We want the biaxial strain in the (0001) plane at which RbKSn2O3 (R-3m) has a mean nearest-neighbour distance of 2.310 Å, to within 0.001 Å. The runs use LDA in VASP 6.6.1. The available settings are -0.8, 0, +0.8 and +1.6 %. There are no runs at any other setting.

First run, at +0.8 %: 2.302 Å.

The value so far is too low. Since stretching a crystal usually moves its atoms apart, the next setting to try is +1.6 %, on the side that this points to. It gives 2.310 Å. This lies within the tolerance of the target, and the search is done.